Which pressure gives Sr2HfTiO6 (P4/mmm) the mean nearest-neighbour distance we want

Here's the question. At what pressure does the mean nearest-neighbour distance of Sr2HfTiO6 (P4/mmm) reach 2.127 Å, within 0.002 Å? We answer it with PBEsol calculations in VASP 6.6.1. Runs are possible at 0, 3, 6, 9 and 12 GPa. That's the full list.

At 0 GPa, the result is 2.137 Å. That's our starting point. So far the value is too high. We know that pressure usually brings the atoms closer together. So the next setting is 6 GPa. It gives 2.115 Å.

The straight line through the last two results reaches the target near 2.7 GPa. So next is 3 GPa, the closest we have. That gives 2.126 Å. That is close enough to 2.127 Å. The search is done after three runs.